### Notes on strain along [0001] under uniaxial stress and the target Fermi velocity of WN (WC type)

The Fermi velocity of WN (WC type) should come to 8.310 ×10⁵ m/s (tolerance 0.020 ×10⁵ m/s). The strain along [0001] under uniaxial stress is varied, and each setting is calculated with HSE06 in the unnamed code. Runs can be done only at 0, +1.5, +3 and +4.5 %.

Starting at 0 %, the calculation gives 8.402 ×10⁵ m/s.

First run used the outermost setting, and the value was too high. That leaves settings on one side only. Next: +1.5 %, which gives 8.297 ×10⁵ m/s. Target reached, and the search ends after two runs.